The target is a minimum direct gap of 5.1 eV, within 0.2 eV. The candidates are 10 crystals of two elements. They are calculated one after the other with r2SCAN+rVV10 in the unnamed code.

We start from earlier calculations of the mean nearest-neighbour distance. The table gives it for every candidate.

| candidate | structure | mean nearest-neighbour distance (Å) |
|---|---|---|
| GeSe | Pnma | 2.56 |
| BN | P6_3/mmc | 1.44 |
| Se2C | R-3c | 1.69 |
| Te2C | Pa-3 | 1.91 |
| Ta2O5 | Cmmm | 1.93 |
| MoTe2 | P6_3/mmc | 2.72 |
| BN | P-6m2 | 1.44 |
| SnSe2 | CdI2 type | 2.71 |
| Cu2O | Cmcm | 1.85 |
| CO2 | R-3c | 1.16 |

Earlier results for crystals of two elements show that a larger mean nearest-neighbour distance mostly goes with a smaller minimum direct gap. This guides the choice among these candidates. The first candidate is MoTe2. Its minimum direct gap comes out at 1.1 eV. Since the result is too low, the next choice is Se2C, with a smaller mean nearest-neighbour distance of 1.69 Å. The calculation gives 2.4 eV. This is too low. The next candidate should have a smaller mean nearest-neighbour distance. CO2, at 1.16 Å, gives 7.4 eV. The result is above the target, so we pick a crystal with a larger mean nearest-neighbour distance. This is BN (P6_3/mmc), with 1.44 Å. It yields 5.2 eV. This is within the tolerance. The search is complete.